### Identification of a crystal with a given effective hole mass among crystals of four elements

One of 14 crystals of four elements is to be identified whose effective hole mass comes to 0.34 mₑ, within 0.05 mₑ. The candidates are calculated in turn with PBEsol in GPAW. From earlier calculations, the minimum direct gap of the candidates is as follows.

```
candidate,minimum direct gap (eV)
Si2GeSnO8 (Imm2),2.58
NaPCO (R3m),3.21
MgPb2Se2S (Immm),0.97
Sr2NbBiO6 (I4/m),2.06
AgBiTeSe (R3m),0.89
Mg2SiSnAs4 (I-4),1.03
TiSiN2O (Cm),2.08
KYHf2S6 (Amm2),1.23
Al2CdTe2Se2 (C2),1.53
BaPb2As2O8 (P1),3.55
BaLaBiI8 (C2),1.26
CsGeI2Br (Pmm2),0.52
Zn3Cd3SeS5 (Cm),1.23
Cs2LiGaCl6 (R-3m),3.06
```

For crystals of four elements, previous calculations indicate that the effective hole mass is mostly larger where the minimum direct gap is larger. The candidates are selected on this basis.

Sr2NbBiO6 is calculated first and gives 0.42 mₑ. The result exceeds the target. The next candidate is therefore Al2CdTe2Se2, whose minimum direct gap is smaller at 1.53 eV. Its result is 0.31 mₑ. Since this crystal matches the target of 0.34 mₑ, the search concludes with it.